Among 13 point defects in crystals that contain molybdenum, a crystal with a change in volume per atom of -1.394 %, within 0.100 %, is sought. Each candidate is calculated in turn with PET-OMat-S+D3(BJ) using UPET. For each candidate, the distance to the site's neighbours from previous calculations is given in the table below.

```
candidate   crystal structure                      defect  mean distance to neighbours (Å)
WMoTe2S2                   Cm  Al-doped, cell of 36 atoms                            2.635
W2Mo2TeS7                P3m1  Sb-doped, cell of 36 atoms                            2.603
Mo2TeSe2S                P3m1                      25% Sb                            2.952
Mo4Te3S5                   Cm                      25% Sc                            2.640
MoSeS                   P-6m2  Sc-doped, cell of 24 atoms                            2.498
WMoTe2Se2                P3m1   I-doped, cell of 24 atoms                            2.729
W3MoS8                   Pmm2   N-doped, cell of 24 atoms                            2.018
Mo2TeSeS2                P3m1   I-doped, cell of 24 atoms                            2.724
Mo2SeS3                  C2/m  Fe-doped, cell of 24 atoms                            2.353
WMo3Se8                  Pmm2  Fe-doped, cell of 24 atoms                            2.456
Mo4TeSe3S4               P3m1  Ta-doped, cell of 36 atoms                            2.589
WMo3Te4Se4               P3m1   I-doped, cell of 36 atoms                            2.713
W3MoSe4S4               P-6m2                     8.33% P                            2.438
```

In earlier results for point defects in crystals that contain molybdenum, the change in volume per atom is mostly larger when the distance to the site's neighbours is larger. This relation is used to select the next candidate.

1. The search starts with Al-doped WMoTe2S2, which gives 0.375 %.
2. With the result too high, the search turns to a smaller distance to the site's neighbours. W3MoSe4S4 with 8.33% P, with 2.438 Å, gives -0.511 %.
3. Linear estimation from the last two results places the target near a distance to the site's neighbours of 2.242 Å. The closest remaining candidate is Fe-doped Mo2SeS3, at 2.353 Å, which gives -1.330 %.

The result agrees with the target of -1.394 % within the tolerance. The search ends with this crystal.